**Selecting among crystals that contain boron by elastic constant C13**

Which of 12 crystals that contain boron has an elastic constant C13 of 48.9 GPa, within 3.0 GPa? We answer this by calculating the elastic constant C13 of one candidate after another with PET-OMAD-S in UPET 0.3.1.

The following table lists the formation energy of the candidates, taken from earlier calculations.

```
candidate  structure  formation energy (eV/atom)
Al2InBSb4       P3m1                       0.181
Al6GaBSb8      P-42m                      −0.011
Al2BAsP2       I-4m2                      −0.236
Ga3InB2N6       P3m1                      −0.323
AlIn4BAs6       P3m1                      −0.018
ZrNbB4        P6/mmm                      −0.946
Ga3InB2P6      P-4m2                      −0.167
ScAlBN3         P3m1                      −1.053
AlBP2          P-4m2                      −0.259
GaBSbP          P3m1                      −0.030
InB2Sb3         P3m1                       0.384
TiB12C2         R-3m                      −0.067
```

Earlier results for crystals that contain boron link a higher formation energy to a lower elastic constant C13 in most cases, and the candidates are chosen accordingly. Ga3InB2N6 is calculated first and gives an elastic constant C13 of 104.3 GPa. The value is too high. We therefore turn to InB2Sb3, whose formation energy is higher at 0.384 eV/atom, and obtain 41.1 GPa. Linear estimation from the last two results points to a formation energy of about 0.297 eV/atom. We take Al2InBSb4, whose formation energy of 0.181 eV/atom is the closest available, and obtain 31.8 GPa. Contrary to the rule of thumb, Al2InBSb4 moved the result away from the target. The formation energy thus does not determine the outcome alone, and the search goes on. Being below the target, the result calls for a lower formation energy. The next candidate, AlIn4BAs6 at −0.018 eV/atom, gives 37.5 GPa. A straight line through the two most recent results meets the target at a formation energy near −0.416 eV/atom. The nearest remaining candidate, AlBP2 with −0.259 eV/atom, gives 79.1 GPa. Drawing a straight line through the last two points gives a formation energy of about −0.084 eV/atom for the target. TiB12C2, with −0.067 eV/atom, is the nearest of those left and gives 49.0 GPa. With a result matching 48.9 GPa, this crystal is the one sought, identified after six runs.